# The density across crystals that contain caesium and the search for a chosen value

Among 16 crystals that contain caesium, the search is for a crystal with a density of 4.33 g/cm³, within 0.06 g/cm³, and the candidates are taken one by one and calculated with revTPSS using VASP.

For all candidates the mean atomic mass is known in advance, as the following table shows.

| candidate | structure | mean atomic mass (u) |
|---|---|---|
| CsCdI2Cl | Pmmm | 107 |
| CsAuBr3 | I4/mmm | 114 |
| Cs2AlInH6 | Fm-3m | 41 |
| Cs2HfI6 | Fm-3m | 134 |
| Cs2YAgCl6 | Fm-3m | 68 |
| CsSnI2Cl | Pmmm | 108 |
| Cs2CdSe2O6 | R-3m | 57 |
| Cs2NaAlH6 | Fm-3m | 32 |
| Cs2Rb2Br2O | I4/mmm | 88 |
| CsGeI2Cl | Pmmm | 99 |
| Cs2YAgI6 | Fm-3m | 122 |
| Cs2SnI6 | Fm-3m | 127 |
| Cs3NbO8 | I-42m | 52 |
| Cs3SbBr6 | Fm-3m | 100 |
| CsF | rock salt | 76 |
| Cs2Tl2Br3Cl3 | Fmm2 | 102 |

Previous results for crystals that contain caesium suggest a common trend: where the mean atomic mass is higher, the density is mostly higher as well, and the search draws on this.

1. The search begins with CsAuBr3, whose density comes out as 5.39 g/cm³.
2. The result is too high, so a candidate with a lower mean atomic mass is needed, and Cs2CdSe2O6, at 57 u, gives 5.02 g/cm³.
3. The result lies above the target, so the next candidate should have a lower mean atomic mass. This is Cs2NaAlH6, whose mean atomic mass is 32 u, and it yields 3.45 g/cm³.
4. Drawing a straight line through the two most recent results places the target near a mean atomic mass of 46 u, so Cs2AlInH6, the closest of those left at 41 u, is calculated next and yields 4.15 g/cm³.
5. A linear estimate from the two latest results gives a mean atomic mass of about 43 u for the target, and Cs3NbO8, which at 52 u comes nearest among the remaining crystals, gives 4.38 g/cm³.

The search therefore ends with this crystal, which matches the target of 4.33 g/cm³ after five runs.